Searching crystals that contain tin for a target density

Which of these 9 crystals that contain tin comes to a density of 9.29 g/cm³, within 0.20 g/cm³? Each is calculated in turn with SCAN using VASP 6.6.1. The mean atomic mass of each candidate is already known and listed below.

```
candidate	mean atomic mass (u)
YPtSn (half-Heusler)	134
SiGeSn2Se4S4 (C2)	65
Si6GeSn (P-42m)	45
NiSn (NiAs type)	89
Si2Ge3SnPbC (Pm)	76
SnSe (rock salt)	99
Ti2SnPbO6 (I4mm)	52
Ba2ZrSnO6 (Fm-3m)	58
SiGeSn (Pmm2)	73
```

Earlier results for crystals that contain tin show that those with a higher mean atomic mass mostly have a higher density. This guides the choice among the candidates. The first candidate is SiGeSn, with a density of 4.76 g/cm³. Too low. The next candidate should have a higher mean atomic mass, so we take YPtSn (134 u). Its result is 9.42 g/cm³. The search stops here, since this crystal meets the requirement. It took two runs.